The aim here is to find the share of Na replaced by Cs that gives NaI (rock salt) a volume per atom of 41.0 Å³, within 1.0 Å³. All runs use PBEsol, in Quantum ESPRESSO. The calculations cover only the settings 0, 25, 50, 75 and 100 %.

The first run, at 100 %, gives 55.6 Å³. Too high a result at the end of the range leaves only one direction open. The first run gave such a result. The next run therefore uses 50 %. It yields 46.9 Å³. By a linear estimate from the last two runs, the target lies at about 16 %. The next run is at 25 %, the closest setting. It gives 41.1 Å³. This lies close enough to the target of 41.0 Å³. The search stops after three runs.

All runs described above are collected in the following table. They appear in the order of calculation.

\begin{tabular}{lr}
\hline
share replaced (\%) & volume per atom (Å³) \\
\hline
100 & 55.6 \\
50 & 46.9 \\
25 & 41.1 \\
\hline
\end{tabular}